The aim is to find the pressure at which the change in volume per atom of NiPtSi (P6_3/mmc) reaches -4.251 %, within 0.200 %. Calculations with PBE in CP2K 2026.2 answer this. Each calculation must use one of the settings 2.5, 5, 7.5 and 10 GPa. Settings outside this list are not available.

The initial setting is 2.5 GPa. It gives -1.214 %.

The first run was made at an extreme setting. Its result was too high. This left only the settings on one side as candidates. The next choice was 5 GPa, which gave -2.324 %.

Following a straight line through the two latest results, the target should lie near 9.3 GPa. The run is made at 10 GPa and yields -4.297 %.

This result lies within the tolerance, so the search ends here.